The question here concerns HfWN (P31m): for what biaxial strain in the (11-20) plane is its volume per atom equal to 13.86 Å³, within 0.01 Å³? I address it with SevenNet-0, as implemented in SevenNet. Calculations are available only at the following settings: 0, +0.8, +1.6 and +2.4 %.

At 0 %, the starting point, the result is 13.78 Å³. The search has so far produced a value that is too low. As stretching a crystal usually gives it more volume, the setting to try next is +0.8 %. Its result is 13.87 Å³. This lies within the tolerance of the target, so I end the search here, after two runs.